The aim of this experiment is to find the biaxial strain in the (10-10) plane at which ZnSiN2 (P3m1) has a minimum direct gap of 0.626 eV, with a tolerance of 0.006 eV. The runs use PBE in VASP 6.6.1. The possible settings for a run are limited to -1, 0, +1 and +2 %, so the answer has to be found among these values.

The first run, at 0 %, gives 0.611 eV.

The value is too low so far. To learn how it responds, the next run is at -1 %, giving 0.625 eV.

The result lies close enough to the target of 0.626 eV, and the search stops after two runs.